I looked for the biaxial strain in the (001) plane that gives GaInSbP (Pm) a strain normal to the plane of 0.50 %, allowing 0.10 % either way. The calculations use PBE in VASP 6.6.1. The available runs cover -1.5, -0.75, +0.75 and +1.5 % and nothing in between.

The run at −1.5 % comes out at 1.07 %. At this point the value was too high, and it is known that a crystal that is stretched in a plane usually gets thinner across it. Following that, I tried +0.75 %, which gave −0.51 %. A straight line through the last two runs reaches the target at about −0.69 %. The nearest setting available is −0.75 %, which gives 0.53 %. That is within the tolerance, so I ended the search here after three runs.